## Cu (hcp): setting volume per atom by biaxial strain in the (0001) plane

This search looks for the biaxial strain in the (0001) plane at which the volume per atom of Cu (hcp) comes to 11.65 Å³, to within 0.03 Å³. PBE calculations, run in SIESTA. Only -2, -1, 0, +1 and +2 % are open for calculation.

Starting at 0 %: 11.88 Å³. Current result: too high. Because stretching a crystal usually gives it more volume, -1 % is the setting to try next. The run gives 11.72 Å³.

Right direction, not far enough. Next run at -2 %: 11.55 Å³. -2 % and -1 % are adjacent settings whose results enclose 11.65 Å³. Neither is within tolerance, so the search stops without a match. -1 % is nearer, at 11.72 Å³. By linear interpolation the target would be reached at about -1.4 %.